## How to tune the static permittivity of Pb3O4 (Pbam) through the strain along [010] under uniaxial stress

We look for the strain along [010] under uniaxial stress at which Pb3O4 (Pbam) has a static permittivity of 27.54. A result within 0.10 of this counts as a match. All runs use PBEsol in the unnamed plane-wave code. To answer this, we work with a short list of settings: 0, +1.5, +3 and +4.5 %. No other settings can be used for the runs.

As a starting point we choose 0 %, and the calculation gives 26.70. With +3 %, the next run gives 28.41. We chose this setting because the first run, made at one end of the range, gave a value that was too low, which leaves only the settings on one side. A straight line through the last two runs reaches the target at about +1.5 %. The nearest setting available is +1.5 %, and it gives 27.54. This is close enough to the target of 27.54, so the search ends after three runs.